Among 14 crystals that contain aluminium, one is sought whose volume per atom equals 16.79 Å³ to within 0.70 Å³. Calculations with PBEsol in VASP 6.6.1 are made for a single candidate at a time.

Each candidate's mean atomic mass is known beforehand and is given in the table below.

| candidate | mean atomic mass (u) |
|---|---|
| Sc2Al3InN6 (Cm) | 31 |
| Al2Co (I4_1/amd) | 38 |
| Sc3AlGa4As8 (Pm) | 65 |
| Al6Sb4AsP (Pm) | 63 |
| Al2RuN3 (Pmmn) | 33 |
| AlGa2In2Sb5 (C222_1) | 100 |
| ScAlGa2N4 (P-42m) | 33 |
| TaAl5 (R-3c) | 53 |
| AlGa2InS6 (Cm) | 47 |
| Al3GaCd2Se8 (C2) | 72 |
| Y2TiAlN4 (P-42m) | 39 |
| ZrAl3 (I4/mmm) | 43 |
| AlGa3Te2Se2S2 (P1) | 71 |
| AlAu (Pnma) | 112 |

For crystals that contain aluminium, previous results indicate that the volume per atom is mostly larger where the mean atomic mass is higher, and the search makes use of this.

The search starts with Al2Co, which gives 13.64 Å³. Since the result is below the target, AlGa2InS6 is chosen next for its higher mean atomic mass of 47 u. Its result is 19.75 Å³. Linear estimate from the last two results: mean atomic mass about 43 u. Closest remaining candidate: ZrAl3, at 43 u. Result: 17.07 Å³. This is the crystal that was sought, and the search ends here.